Adjusting the biaxial strain in the (0001) plane to set the density of WMoN2 (P-6m2)

The target is a density of 12.58 g/cm³ for WMoN2 (P-6m2), with a tolerance of 0.03 g/cm³. We vary the biaxial strain in the (0001) plane and calculate each setting with PBEsol in VASP. For this question the available settings are -1, 0, +1 and +2 %. Intermediate values cannot be run.

We start at 0 % and obtain 12.74 g/cm³. The result so far is too high, and stretching a crystal usually lowers its density. On that basis the search continues with +2 %, which returns 12.41 g/cm³. From the last two runs, a linear estimate gives about +1.0 %. At +1 %, the nearest available setting, the result is 12.57 g/cm³. At +1 % we obtain 12.57 g/cm³, close enough to 12.58 g/cm³. That ends the search after three runs.